The volume per atom of Zr7HfN8 (C2/m) as a function of share of N replaced by C

The aim is to find the share of N replaced by C that brings the volume per atom of Zr7HfN8 (C2/m) to 12.0 Å³, to within 0.1 Å³. Calculations use PET-OMat-S in UPET. Runs can only be done at 0, 37.5, 62.5, 75 and 100 %.

First, at 37.5 %: 12.4 Å³. Too high so far. To find the right direction, a second run at 0 % is made, giving 12.1 Å³. Since this falls within the tolerance, no further run is needed.